This entry seeks the pressure at which HfGeO4 (P-4m2) has a band gap of 1.079 eV. A deviation of 0.020 eV is accepted. The runs use PBE in the unnamed code. Only the settings 0, 4, 8 and 16 GPa are available for runs.

At 0 GPa the result is 0.997 eV. The opening run used the extreme setting at one end. Its value lay below the target. The remaining candidates all lie on one side of it. Of these, 8 GPa comes next. It yields 1.170 eV. A straight line through the two latest points reaches the target at roughly 3.8 GPa. The setting 4 GPa comes closest. The run there gives 1.085 eV. This value counts as a match for the target of 1.079 eV. The search ends here.

Table of runs, in order of calculation:

\begin{tabular}{lr}
\hline
pressure (GPa) & band gap (eV) \\
\hline
0 & 0.997 \\
8 & 1.170 \\
4 & 1.085 \\
\hline
\end{tabular}